We look for the strain along [1-100] under uniaxial stress at which ScZnInO4 (R3m) has a transverse strain of 1.19 %. A deviation of up to 0.10 % is accepted. The calculations use MACE-MPA-0+D3(BJ) in MACE. Runs can be carried out at -3, -1.5, +1.5 and +3 % and at no other settings.

At +3 %, the first run gives -1.08 %. The current value is too low. From physics, a crystal that is stretched in one direction usually shrinks across it. The search therefore moves to -1.5 %. This run gives 0.56 %.

A linear estimate from the last two runs puts the target near -3.2 %. The closest setting that can be used is -3 %. The run there gives 1.13 %. This value is close enough to 1.19 %. The search ends after three runs.